Among 11 crystals of three elements, we want one whose band gap is 3.19 eV, within 0.10 eV. The band gap is calculated for each candidate in turn, with GLLB-SC in GPAW 26.7.0. The crystal structures had been relaxed beforehand with r2SCAN. We already have the mean atomic mass for all candidates, as shown in the table.

```
candidate	mean atomic mass (u)
SrCa2Te3 (P-3m1)	91.8
Ga4GeO8 (C2/m)	36.9
Zn3HgSe4 (Cm)	89.1
Tl3Se3N (R3m)	123.4
MgSnSe3 (R-3)	76.0
MgZn2Se3 (Imm2)	65.3
Mg2SeS (P-4m2)	39.9
TiSnSe4 (I-4)	80.4
In2CdS4 (I-4)	67.2
Na3SbS4 (I-43m)	39.9
PbTiO3 (P4mm)	60.6
```

The choice is guided by earlier results for crystals of three elements, where a higher mean atomic mass usually came with a smaller band gap. Starting with Mg2SeS, we get a band gap of 5.40 eV. Too high. Next is MgSnSe3, whose mean atomic mass is higher at 76.0 u, and it gives 1.09 eV. The straight line through the two most recent results hits the target at about 58.4 u in mean atomic mass. Nearest remaining is PbTiO3, at 60.6 u, giving 3.19 eV. That matches the target of 3.19 eV, and the search ends with this crystal.